## Picking from crystals of space group P6_3/m the crystal closest to a target volume per atom

Target: a volume per atom of 9.40 Å³, give or take 0.50 Å³. Candidates: 11 crystals of space group P6_3/m. Method: PBEsol in Quantum ESPRESSO 7.5, one crystal per run. The mean atomic mass is known for all candidates. Here it is:

| candidate | mean atomic mass (u) |
|---|---|
| SiAs2O7 | 29 |
| FePb3N3 | 103 |
| Ca3FeN3 | 31 |
| TlMo3Te3 | 125 |
| SiP2O7 | 20 |
| InH3O3 | 24 |
| SiN2O7 | 17 |
| Ba3GaN3 | 75 |
| Ti3S4 | 39 |
| Sr3FeN3 | 52 |
| Ba3FeN3 | 73 |

The choice is guided by earlier results for crystals of space group P6_3/m, in which a higher mean atomic mass mostly meant a larger volume per atom.

Starting with Ca3FeN3, we get a volume per atom of 15.35 Å³.

Too high, so we go to a lower mean atomic mass: SiN2O7 (17 u), which gives 9.73 Å³.

So this is the crystal we were looking for.